The target is a mean nearest-neighbour distance of 2.839 Å ± 0.003 Å for Ag3As (Pmm2). The biaxial strain in the (001) plane is varied and each setting is evaluated with r2SCAN in VASP 6.6.1. Calculations are available only at the following settings: -2, -1, 0, +1 and +2 %.

The search starts at 0 %, giving 2.873 Å. The current value is too high. Since stretching a crystal usually moves its atoms apart, the next run uses -2 % and gives 2.841 Å. The target of 2.839 Å is thus reached within tolerance after two runs.